**Finding the strain along [001] under uniaxial stress that gives Al2Ga2PN3 (Cm) the wanted density**

The question is simple to state: what strain along [001] under uniaxial stress gives Al2Ga2PN3 (Cm) a density of 4.312 g/cm³, to within 0.005 g/cm³? Calculations with PBEsol in Quantum ESPRESSO provide the answer. I can only run the calculation at the following settings: -2, -1, 0, +1 and +2 %.

I begin at 0 %, which gives 4.265 g/cm³. My result is too low at this point. Since stretching a crystal usually lowers its density, the next setting should be -2 %. It gives 4.311 g/cm³. That meets the target: at -2 % the value is 4.311 g/cm³.